At which biaxial strain in its plane does the mean nearest-neighbour distance of TiSnS4 (single layer) reach 2.4834 Å, to within 0.0020 Å? Calculations with PET-MAD-S 1.6 in UPET can answer that. Runs are possible at 0, +1.2, +2.4 and +4.8 %, and at no other settings.

The search opens at 0 %, with a result of 2.4726 Å. It is well established that stretching a crystal usually moves its atoms apart. Given that the current value is too low, +1.2 % is the natural next choice, and it yields 2.4821 Å. That meets the target within the tolerance, so no further runs are needed.